**Band gap of LiScCoH5 (P4/nmm) as a function of biaxial strain in the (001) plane**

We want to know the biaxial strain in the (001) plane at which LiScCoH5 (P4/nmm) has a band gap of 0.262 eV, to within 0.007 eV. The runs below were done with PBE in GPAW 26.7.0. Calculations are available only at the following settings: -3, -1.5, 0 and +1.5 %.

The search begins with a run at +1.5 %. The result is 0.171 eV. The first run was made at an extreme setting, and the result was below the target. Only one side of the range is left to try. With -1.5 % the value is 0.259 eV. The result lies within the tolerance, and no further runs are needed.